Setting biaxial strain in the (11-20) plane for a target volume per atom in VMoC (P3m1)

Which biaxial strain in the (11-20) plane gives VMoC (P3m1) a volume per atom of 11.84 Å³? The tolerance is 0.01 Å³. Runs with SevenNet-l3i5 in SevenNet settle this. Each run must use one of the settings -1, -0.5, 0, +0.5 and +1 %.

The search starts at 0 %. The value there is 11.90 Å³.
The result up to now is too high. The relevant fact is that stretching a crystal usually gives it more volume. This points toward -1 %. At -1 % the value is 11.78 Å³.
By a linear estimate, the target lies near -0.50 %. The next run uses -0.5 %, which is nearest. It gives 11.84 Å³.
The result matches the target of 11.84 Å³ within the tolerance. The search stops after three runs.